The share of Ge replaced by Sn at which CaGaGeH (P3m1) attains a given volume per atom

To determine the share of Ge replaced by Sn at which CaGaGeH (P3m1) attains a volume per atom of 19.5 Å³, within 0.1 Å³, a series of PBEsol calculations was carried out in VASP. Only the settings 0, 33.3, 66.7 and 100 % can be examined, as the runs are restricted to these values.

The value obtained at 66.7 %, the starting point, is 18.7 Å³. The result lies below the target. To find out which way to go, a further run at 0 % was performed, which gives 17.0 Å³. According to a linear estimate from the last two runs, the target lies near 98 %. At 100 %, the nearest setting available, the calculation yields 19.6 Å³. That result falls within the tolerance, which brought the search to an end.

The complete series of runs, in the order in which it was carried out, is given in the following table.

<table>
<tr><th>share replaced (%)</th><th>volume per atom (Å³)</th></tr>
<tr><td>66.7</td><td>18.7</td></tr>
<tr><td>0</td><td>17.0</td></tr>
<tr><td>100</td><td>19.6</td></tr>
</table>